Target: electron affinity of 5.27 eV, within 0.20 eV, among 10 films with (100) faces that contain oxygen. Method r2SCAN, program VASP 6.6.1, one candidate per run. The calculations used structures previously relaxed with PBE.

For reference, the band gap of each candidate, known from previous calculations, is tabulated here.

\begin{tabular}{lrrr}
\hline
candidate & crystal structure & film & band gap (eV) \\
\hline
Si3GeO8(100) & Cmmm & 9.1 Å & 3.54 \\
Al2O3(100) & C2/m & 17.4 Å & 4.96 \\
HfSnO4(100) & P-42\_1m & 9.7 Å & 2.87 \\
Hf2SeO3(100) & – & 10 Å, Se at the surface & 1.24 \\
YNbO4(100) & P2\_1 & 5.2 Å & 3.17 \\
ZnSnO3(100) & C2/m & 12.6 Å & 1.14 \\
ScAlO3(100) & C2/m & 10.6 Å & 3.33 \\
SrHfO3(100) & I4/mcm & 5.8 Å & 4.14 \\
Sr2MgWO6(100) & I4/m & 8.4 Å & 2.12 \\
KClO3(100) & Pnma & 6.9 Å & 6.19 \\
\hline
\end{tabular}

Previous results show that, for films with (100) faces that contain oxygen, the band gaps and electron affinities mostly move in opposite directions: a larger band gap goes with a smaller electron affinity. The choice was made accordingly.

First run, YNbO4(100): electron affinity 3.96 eV.

Since the result is too low, Sr2MgWO6(100) follows, its band gap being smaller at 2.12 eV. It gives 3.39 eV.

Contrary to expectation, Sr2MgWO6(100) lies further from the target. So the band gap alone does not decide the outcome, and the search goes on. To raise the value, ZnSnO3(100) is calculated (band gap 1.14 eV, smaller): 5.29 eV.

With this result the search ends, since this crystal is the one being looked for.